For Li2TaNbO6 (R3), the pressure is sought that yields a static permittivity of 36.4, with a tolerance of 0.3. Answers are obtained from PBEsol calculations carried out with VASP. Runs could be performed exclusively at 0, 2, 4, 6 and 8 GPa, and no intermediate settings were considered.

An initial calculation at 4 GPa yields 38.0.

This value is too high, and since a single run does not indicate the direction of change, a second run is made at 0 GPa. It gives 40.9.

From a linear estimate through the last two points, the target is expected near 6.2 GPa. We therefore run at 6 GPa, the closest available setting, and obtain 36.6.

This falls within the tolerance, and the search is accordingly concluded.

The following table summarises all runs in the order in which they were performed.

| pressure (GPa) | static relative permittivity |
|---|---|
| 4 | 38.0 |
| 0 | 40.9 |
| 6 | 36.6 |